# Hf2GeSnO8 (Cmmm): volume per atom against biaxial strain in the (001) plane

The volume per atom of Hf2GeSnO8 (Cmmm) should come to 11.92 Å³, within 0.01 Å³. Runs with MACE-MPA-0 in MACE search for the biaxial strain in the (001) plane that gives it. Settings are limited to -0.5, 0, +0.5 and +1 %.

The first run, at +1 %, gives 12.09 Å³. Because stretching a crystal usually gives it more volume, a value that is too high points to +0.5 % as the next setting. It gives 12.00 Å³. Drawing a straight line through the last two results puts the target near +0.06 %. The closest available setting is 0 %, which gives 11.92 Å³. This meets the target of 11.92 Å³ within tolerance, and no further runs are needed.